Calculations with PET-OMat-S in UPET determine the biaxial strain in the (0001) plane that brings the in-plane stress of Ba2LaSbO6 (R-3) to -1.92 GPa within 0.40 GPa. Of all settings, only -2, -1, +1 and +2 % can be used for runs.

Run 1 at +2 %: 3.82 GPa. The result is too high, and more stretching needs more tensile stress. The search therefore continues with -1 %, giving -1.85 GPa. The search is complete after two runs, as this result lies within tolerance.